We look for a surface energy of 0.56 J/m², within 0.01 J/m², among 14 films that contain mercury. Each candidate is calculated separately. The method is Stillinger-Weber, the program LAMMPS. The table shows the mean nearest-neighbour distance for each candidate. These values come from earlier calculations.

| candidate | crystal structure | film | mean nearest-neighbour distance (Å) |
|---|---|---|---|
| ZnHg2SeS2(11-20) | P3m1 | 8.3 Å | 2.47 |
| Cd3Hg2Se2S3(11-20) | R3m | 8.6 Å | 2.55 |
| Zn5HgTe6(010) | Cm | 6.5 Å | 2.65 |
| Zn4HgS5(11-20) | R3m | 7.7 Å | 2.36 |
| CdHg2Se3(11-20) | P3m1 | 8.7 Å | 2.63 |
| CdHg2S3(11-20) | P3m1 | 8.3 Å | 2.53 |
| Cd3Hg2SeS4(100) | I-4m2 | 8.3 Å | 2.54 |
| Hg3SeS2(010) | Cm | 6.3 Å | 2.55 |
| Zn3CdHg2Se6(010) | Cm | 19.0 Å | 2.50 |
| Cd5HgTe3Se3(010) | Cm | 6.7 Å | 2.67 |
| HgZnTe2(110) | I-42d | 13.4 Å | 2.68 |
| Cd3HgTe3Se(11-20) | R3m | 11.3 Å | 2.73 |
| Cd2HgS3(11-20) | P3m1 | 8.3 Å | 2.53 |
| Cd2HgSe2S(100) | Imm2 | 8.5 Å | 2.58 |

For films that contain mercury, earlier results link mean nearest-neighbour distance and surface energy. Where the mean nearest-neighbour distance is larger, the surface energy is mostly lower. This helps us pick candidates.

We start with Cd3Hg2SeS4(100). The result is 0.78 J/m². The value is above the target. Next comes Cd3HgTe3Se(11-20), whose mean nearest-neighbour distance is larger at 2.73 Å. The result is 0.56 J/m². So this is the crystal we were looking for.